The task is to find, among 10 crystals that contain nitrogen, a crystal whose effective electron mass is 0.096 mₑ within 0.010 mₑ. I run PBE in VASP 6.6.1 for one candidate after another. For the structures themselves I relied on a prior relaxation with r2SCAN. From earlier calculations I already know the minimum direct gap of every candidate:

```
candidate       minimum direct gap (eV)
Si3N4 (Fd-3m)                     3.455
Sn3N4 (Fd-3m)                     0.499
ScIn3N4 (Pc)                      0.869
Ge3N4 (Fd-3m)                     2.256
ZnSiN2 (R-3m)                     2.848
AlIn3N4 (Pc)                      0.471
YScInN3 (I4mm)                    0.678
ScAlIn2N4 (Cm)                    1.369
B3PN2 (Imm2)                      0.782
Al4As2PN (I-4)                    0.960
```

Earlier results for crystals that contain nitrogen show that those with a larger minimum direct gap mostly have a larger effective electron mass. I use this to choose the next candidate.

Starting with Ge3N4, I find 0.402 mₑ.

I need a lower value, so I go to a crystal with a smaller minimum direct gap. For AlIn3N4, with 0.471 eV, I get 0.079 mₑ.

A straight line through the last two results puts the target at a minimum direct gap of about 0.565 eV. Of the candidates left, Sn3N4 comes nearest (0.499 eV), and it gives 0.094 mₑ.

So this crystal is the one I wanted, and I stop here.